The volume per atom of GaMo3 (Pm-3n) is to be brought to 15.549 Å³, within 0.040 Å³. The required biaxial strain in the (001) plane is found by runs with PBE, done in VASP. No settings other than -2, -1, 0, +1 and +2 % can be used for the runs.

The first run is made at 0 %. It gives 15.319 Å³. The present value is too low. The side to search is set by a known relation: stretching a crystal usually gives it more volume. Accordingly +1 % is used. It yields 15.535 Å³. With this, the tolerance is met after two runs. No further runs are made.